**Finding a crystal with a target density of states near the Fermi level among crystals of space group R3m**

Which of 14 crystals of space group R3m has a density of states near the Fermi level of 0.277 states/eV per atom, within 0.020 states/eV per atom? We calculate the density of states near the Fermi level one candidate at a time with LAK in VASP 6.6.1.

Earlier calculations already provide the volume per atom for every candidate, listed here.

| candidate | volume per atom (Å³) |
|---|---|
| InBSb2 | 27.8 |
| HgRuP2 | 21.9 |
| ZrHfCN | 12.5 |
| HfTaCN | 11.7 |
| AlIn4As2N3 | 19.7 |
| Si3Ge4Sn2C | 22.6 |
| VWPC | 12.3 |
| ZrHf4C4N | 12.6 |
| SiSn | 28.4 |
| SiGeSn2 | 29.7 |
| TaWCN | 11.1 |
| ZnTlAsSe | 28.3 |
| HfTa2NbC4 | 11.7 |
| MgSiAsP | 22.8 |

The choice is guided by earlier results for crystals of space group R3m: where the volume per atom is larger, the density of states near the Fermi level is mostly lower.

We begin with InBSb2, which gives 0.126 states/eV per atom. Too low. The next choice is Si3Ge4Sn2C, whose volume per atom of 22.6 Å³ is smaller, and its result is 0.059 states/eV per atom. Against the rule of thumb, Si3Ge4Sn2C took the value further from the target. The volume per atom alone does not decide the outcome, and we go on. To raise the value, the next candidate has a smaller volume per atom. This is ZrHf4C4N at 12.6 Å³, giving 0.136 states/eV per atom. The result falls short of the target. We move to a smaller volume per atom and take HfTaCN (11.7 Å³), which yields 0.290 states/eV per atom. The result is close enough to 0.277 states/eV per atom, and this crystal completes the search.